In this part I wanted to find out which of 13 crystals of space group Cm that contain platinum has a longitudinal speed of sound of 4.741 km/s, within 0.060 km/s. I calculated the longitudinal speed of sound for one candidate at a time with MACE-MPA-0 in MACE. From earlier calculations, I already knew the mean nearest-neighbour distance of each candidate. These values are listed here:

```
candidate	mean nearest-neighbour distance (Å)
Co2CuPt	2.5381
Ni7PtSi8	2.3006
MnCo2Ni4PtB8	1.9467
Co2Pt5RuSi8	2.3563
Fe2Ni2Pt	2.5180
Al5CoPt	2.5401
Al5Ni2Pt2Ir	2.5106
Al5Ni2CuPtIr	2.4802
CoPd2Pt	2.6755
Co7PtSiGe7	2.3417
Co2NiPt5Si8	2.3397
La2Al6AuPt	2.6431
PtIr7SiGe7	2.4713
```

I chose the next candidate based on earlier results for crystals of space group Cm that contain platinum, where a larger mean nearest-neighbour distance usually comes with a lower longitudinal speed of sound. For Al5CoPt, the first candidate, I got a longitudinal speed of sound of 5.198 km/s. This was too high, so I chose a crystal with a larger mean nearest-neighbour distance next: CoPd2Pt, whose mean nearest-neighbour distance is 2.6755 Å. It gave 4.641 km/s. From a linear estimate based on the last two results, the target should lie near a mean nearest-neighbour distance of 2.6512 Å. The closest remaining candidate was La2Al6AuPt, at 2.6431 Å, which gave 4.719 km/s. I took this crystal as the answer, having made three runs.